We search 15 crystals of space group Pm for a longitudinal speed of sound of 7.2 km/s, within 0.2 km/s. The calculations use PET-OMat-S in UPET. One candidate is done at a time. Known beforehand: the mean atomic mass of every candidate.

```
candidate        mean atomic mass (u)
Zn6Cd2TeSeS6                     63.5
ZrTi3Si4                         43.4
PdIrGe                          123.8
Ta3NiSi4                         89.2
GaAuTeS                         106.6
ScAl3Ga4N8                       32.3
Ni2Pd2SiGe3                      72.0
ZrHf2N4                          72.0
HfTiNb2Si4                       65.6
Hf2SiGeO8                        48.8
Pd3Pt2IrGe3                     124.4
Nb2Mo2Se3S3                      71.1
ZrNi2PdSi4                       53.4
Mg2Zn2Cd4Te5Se3                  94.0
Al4Ga2Sb3AsP2                    62.5
```

For crystals of space group Pm, a higher mean atomic mass mostly goes with a lower longitudinal speed of sound. We use this to pick the next candidate.

1. Start with Nb2Mo2Se3S3. Result: 4.6 km/s.
2. The result is below the target. So the next pick is ScAl3Ga4N8, with a lower mean atomic mass of 32.3 u. It gives 8.0 km/s.
3. A straight line through the last two results puts the target at a mean atomic mass of about 41.4 u. Of the candidates left, ZrTi3Si4 comes nearest, at 43.4 u. It gives 7.5 km/s.
4. By a linear estimate the target lies at a mean atomic mass near 50.1 u. Among those left, Hf2SiGeO8 is closest (48.8 u). Its result: 7.1 km/s.

The tolerance is met, so this is the crystal we wanted.